Calculations with PBEsol in VASP 6.6.1 are used to find the biaxial strain in the (0001) plane at which GaBN2 (P3m1) has a density of 5.45 g/cm³, within 0.02 g/cm³. Only the settings -2, -1, 0, +1 and +2 % are available for runs.

The initial calculation is performed at +2 % and yields 5.10 g/cm³. Because stretching a crystal usually lowers its density, and the value so far is too low, the search was moved to 0 %. A value of 5.27 g/cm³ was found. By linear estimate, the target should be reached at about −2.1 %. The next run is therefore made at −2 %, which gives 5.45 g/cm³. The target of 5.45 g/cm³ is thereby met within the tolerance. No further runs are needed.

A complete list of the runs, in the order in which they were carried out, is given below.

```
strain (%)  density (g/cm³)
2                      5.10
0                      5.27
−2                     5.45
```